# Search over biaxial strain in the (001) plane for a target volume per atom of VAl3 (I4/mmm)

The volume per atom of VAl3 (I4/mmm) was to be brought to 14.817 Å³, within 0.050 Å³, by choice of the biaxial strain in the (001) plane. The runs used r2SCAN in the unnamed code. Only the settings 0, +1, +2 and +3 % were available for the runs.

The first run, at +2 %, gave 14.910 Å³. So far the value had been too high. It is known that stretching a crystal usually gives it more volume. On that basis +1 % was chosen next, and it gave 14.675 Å³. The search ended without a match. The settings +1 % and +2 % are neighbours, and their results bracketed 14.817 Å³, yet both fell outside the tolerance. The nearest was +2 %, at 14.910 Å³. Linear interpolation between them placed the target at about +1.6 %.